# Finding the biaxial strain in the (001) plane that gives Al2InFe3Co6 (Immm) a target mean nearest-neighbour distance

We want to find the biaxial strain in the (001) plane at which Al2InFe3Co6 (Immm) has a mean nearest-neighbour distance of 2.4521 Å, to within 0.0020 Å, using MACE-MPA-0 in MACE. Only the settings -3.6, -2.4, -1.2 and 0 % are available for runs, so the search is limited to these.

At -2.4 %, the first calculation yields 2.4303 Å. Our current value is too low. Physics points the way here: stretching a crystal usually moves its atoms apart. Following that, we moved to 0 % and obtained 2.4509 Å. This lies within the tolerance of the target, so the search ends here, after two runs.